We search 10 crystals of space group I4/mmm that contain chlorine for a volume per atom of 37.6 Å³, within 0.7 Å³, using PBE calculations in VASP 6.6.1, one candidate after another. For every candidate, the mean atomic mass is already available:

```
candidate     mean atomic mass (u)
Mg4Cd2P2ICl5                    49
K5Br4Cl                         55
ScAg3Cl4F2                      55
Na5Br4Cl                        47
Li2MnCl4                        30
Li3AuCl4                        45
CaPb2Cl6                        74
Rb2HfI2Cl4                      83
K2AgCl3                         49
Na3ScCl4F2                      29
```

Among crystals of space group I4/mmm that contain chlorine, earlier results show that a higher mean atomic mass mostly goes with a larger volume per atom. We use this to choose the next candidate.

As a first candidate, Na5Br4Cl gives 26.7 Å³. With the value below the target, CaPb2Cl6 is chosen for its higher mean atomic mass of 74 u. It yields 30.5 Å³. Since the result is too low, we pick a crystal with a higher mean atomic mass, namely Rb2HfI2Cl4 (83 u), and get 37.1 Å³. That is within the tolerance, so this crystal is the answer, found after three runs.